PBEsol calculations in SIESTA are run one candidate at a time to find which of 11 crystals of four elements has a formation energy of -0.545 eV/atom, within 0.100 eV/atom.

The table lists the mean atomic mass of each candidate, which is already known.

```
candidate           mean atomic mass (u)
Mn6ZnInC2 (P4/mmm)                    53
Sr2YVO6 (Fm-3m)                       41
NbVRu2O8 (Immm)                       39
Zr2TiSnO8 (C222)                      40
Ba2ZrTaO6 (Fm-3m)                     64
CdAg2SiSe4 (I-4)                      84
Tl4TeSeC2 (R3m)                      131
GaTlAsP (Pmm2)                        95
ZnCo6GeC2 (P4/mmm)                    52
ZnCdGeO4 (Pmc2_1)                     45
GeSn2Te2S (P3m1)                     100
```

Guiding the choice here is a trend from earlier results for crystals of four elements, in which a higher mean atomic mass mostly comes with a higher formation energy.

For the first candidate, Mn6ZnInC2, the result is -0.051 eV/atom.

Too high. Next comes Sr2YVO6, whose mean atomic mass is lower at 41 u, and it gives -3.141 eV/atom.

The last two results, joined by a straight line, suggest a mean atomic mass near 51 u. Next is ZnCo6GeC2 (52 u), the closest remaining, with -0.075 eV/atom.

Using a straight line through the last two results, the target mean atomic mass is about 50 u. Among the remaining candidates ZnCdGeO4 is closest, at 45 u, and yields -1.468 eV/atom.

The search ends without a match. Based on the results so far and the rule guiding the search, the wanted crystal should have a mean atomic mass between 45 u and 52 u, but none of the untried candidates falls in that range. The closest result was that of ZnCo6GeC2, at -0.075 eV/atom.